Minimum direct gap of crystals of space group P-3m1: search for a target value

The task is to find which of 12 crystals of space group P-3m1 has a minimum direct gap of 1.470 eV, within 0.090 eV. The minimum direct gap is calculated for one candidate at a time with PBE in the unnamed plane-wave code. Values of mean nearest-neighbour distance for each candidate, from earlier calculations, are listed below.

```
candidate   mean nearest-neighbour distance (Å)
LaSc2BiO6                                  2.14
GaInCu2O4                                  1.92
Ba3CaNb2O9                                 2.19
Ba3MgNb2O9                                 2.18
Ba3SrNb2O9                                 2.18
Cs2RbGe3I9                                 3.24
Mg2PbSe2S                                  2.79
HfTiO4                                     1.87
Mg2CdO3                                    2.18
Sr3CaNb2O9                                 2.13
Rb2PtC2                                    2.19
Cs2LiPb3I9                                 3.40
```

Earlier results show that minimum direct gaps of crystals of space group P-3m1 mostly fall as their mean nearest-neighbour distances rise. The choice of candidates follows this.

For LaSc2BiO6, the first candidate, the calculated minimum direct gap is 2.184 eV. Too high. Moving to a larger mean nearest-neighbour distance, the next run is Mg2PbSe2S (mean nearest-neighbour distance 2.79 Å), with a result of 1.544 eV. The result matches the target, which identifies this crystal as the one sought and ends the search.